Control of the biaxial strain in the (001) plane to set the density of La3Al2FeO9 (P4/mmm)

For La3Al2FeO9 (P4/mmm), the biaxial strain in the (001) plane required for a density of 6.44 g/cm³ within 0.01 g/cm³ is located by successive PET-OMat-S runs in UPET 0.3.1. Calculations are available only at the following settings: 0, +0.8, +1.6 and +2.4 %.

The first setting, 0 %, yields 6.61 g/cm³.
It is known that stretching a crystal usually lowers its density. As the value so far is too high, the search moves to +0.8 %, which gives 6.54 g/cm³.
From a straight line through the last two runs, the target lies at about +1.94 %. The run at +1.6 %, the closest available setting, gives 6.44 g/cm³.
The target of 6.44 g/cm³ is thus reached within tolerance after three runs.